To find a crystal with a band gap of 2.1 eV (within 0.2 eV) among 10 crystals that contain silicon, I ran HSE06 calculations in VASP 6.6.1, one candidate after another. I should mention that the crystal structures were relaxed beforehand with PBE, not with the method used here. The table below lists each candidate together with its mean atomic mass, known beforehand.

| candidate | mean atomic mass (u) |
|---|---|
| Si5Ge3 (P3m1) | 45 |
| Si4SnC5 (I-4m2) | 29 |
| TiSiCO6 (P2) | 20 |
| Si9Ge5 (R3m) | 44 |
| Si2Ge (Cm) | 43 |
| SnSiO4 (F222) | 35 |
| HfSi5C6 (Pm) | 33 |
| SiO2 (Cc) | 20 |
| Si2GeN4 (P2_1/m) | 26 |
| ZnSiN2 (R3m) | 30 |

Past results for crystals that contain silicon show the mean atomic mass and band gap moving in opposite directions for the most part, with a higher mean atomic mass generally meaning a smaller band gap. That shaped the order of the search. For Si5Ge3, the first candidate, the band gap came out as 0.8 eV. Being below the target, this pointed towards a lower mean atomic mass, so I took Si2Ge next, with a mean atomic mass of 43 u, and got 1.0 eV. A linear estimate based on the last two runs points to a mean atomic mass of about 32 u, so I took HfSi5C6, whose mean atomic mass of 33 u is the nearest remaining. It gave 2.0 eV. With 2.0 eV, HfSi5C6 is within range of 2.1 eV, which ended the search after three runs.